Question: which of the 13 crystals that contain magnesium has a band gap of 3.9 eV, within 0.2 eV? I calculate the band gap with LAK in VASP, one candidate at a time. I did not relax the structures with the method used for these numbers. They were relaxed with PBEsol first. The mean atomic mass of each candidate, known before the search:

```
candidate          mean atomic mass (u)
Mg4ZrSiO8 (C2/m)                  24.61
Mg2ZnO3 (I4/mmm)                  27.00
Mg3Hg5SeS7 (P3m1)                 86.20
MgZnCdO3 (Cm)                     41.68
MgAl2O4 (spinel)                  20.32
MgCdS2 (P3m1)                     50.21
MgZn3O4 (Cm)                      35.56
RbMgCuF4 (P4/mmm)                 35.62
LuMg3Sc2 (P-3m1)                  56.30
Mg2Cd2HgS5 (R3m)                  63.43
Mg2SnO4 (Pbam)                    33.05
Y2MgGe2 (P4/mbm)                  69.48
MgOsO3 (R-3)                      52.51
```

Among crystals that contain magnesium, a higher mean atomic mass has mostly gone with a smaller band gap in earlier results, so I let the mean atomic mass guide my choice.

1. First candidate: MgOsO3. Its band gap comes out as 0.0 eV.
2. The result is too low. Next is MgAl2O4, with a mean atomic mass of 20.32 u, which is lower. It gives 6.4 eV.
3. Drawing a straight line through the last two points, I expect the target near a mean atomic mass of 32.89 u. I take Mg2SnO4 (33.05 u) and get 3.9 eV.

That is the one. I stop here.